This section records a search for the biaxial strain in the (0001) plane at which the strain normal to the plane of WMoSe4 (P-6m2) equals 0.6 % to within 0.1 %. All runs used PBE+D3(BJ) in GPAW. Calculations are possible at -1.6, -0.8, +0.8 and +1.6 % only, and at no other setting.

At -0.8 %, the first run gives 0.3 %. The current value is too low. From physics, a crystal that is stretched in a plane usually gets thinner across it. The next setting is therefore -1.6 %, and there the value is 0.6 %. With this result the search is finished, after two runs in total.